# Target band gap of SiO2 (P3_221) and the corresponding thickness of a film with (0001) faces

Calculations with PBE+D3(BJ) in CP2K were used to find the thickness of a film with (0001) faces at which SiO2 (P3_221) attains a band gap of 4.17 eV, within 0.02 eV. The structures used had been relaxed beforehand with PBE. No settings other than 5.5, 7.4, 9.2 and 11 Å can be used in the calculations.

A first run was made at 7.4 Å and gave 4.07 eV.

As the value was too low and the direction of change was not yet known, a second run was made at 5.5 Å. It gave 3.91 eV.

Reversing the direction, a run was made at 9.2 Å, which yielded 4.18 eV.

As this falls within the tolerance, no further settings were examined.